It was to be determined which of 10 tin-doped crystals that contain phosphorus has a maximum gap near the Fermi level of 0.44 eV within 0.04 eV. Candidates were calculated one after the other using the unnamed code at the PBE level. The distance to the site's neighbours of each candidate is known from earlier calculations and is listed below.

| candidate | crystal structure | defect | mean distance to neighbours (Å) |
|---|---|---|---|
| AlGa3P4 | Amm2 | Sn-doped, cell of 32 atoms | 2.5702 |
| AlInP2 | P-4m2 | Sn-doped, cell of 32 atoms | 2.5962 |
| AlIn5As2P4 | Cm | Sn-doped, cell of 36 atoms | 2.6473 |
| Al6As3P2N | P31m | Sn-doped, cell of 36 atoms | 2.3450 |
| Al6Sb3AsP2 | Cm | Sn-doped, cell of 48 atoms | 2.6411 |
| Li4Zn4AsP3 | P-43m | Sn-doped, cell of 48 atoms | 2.6302 |
| Ga4As3P | R3m | Sn-doped, −0.5% biaxial strain in the (0001) plane, cell of 32 atoms | 2.6013 |
| GaIn2P3 | Imm2 | Sn-doped, cell of 30 atoms | 2.6041 |
| Al5Sb2As2P | Cm | Sn-doped, cell of 30 atoms | 2.6592 |
| Al5As3P2 | R3m | Sn-doped, cell of 30 atoms | 2.6208 |

The selection is guided by earlier results for tin-doped crystals that contain phosphorus, in which a larger distance to the site's neighbours mostly went with a smaller maximum gap near the Fermi level.

A first calculation for Sn-doped GaIn2P3 gave 0.51 eV. A result above the target was obtained, so Sn-doped Al5As3P2 was selected, having a larger distance to the site's neighbours of 2.6208 Å. The calculation gave 0.60 eV. Contrary to the rule of thumb, the result for Sn-doped Al5As3P2 departed from the target. The distance to the site's neighbours alone is thus insufficient as a guide, and the search was continued. Since the last result was too high, a candidate with a larger distance to the site's neighbours was taken. For Sn-doped Al5Sb2As2P (2.6592 Å), 0.45 eV was obtained. This crystal is therefore the one that was sought, and the search is ended.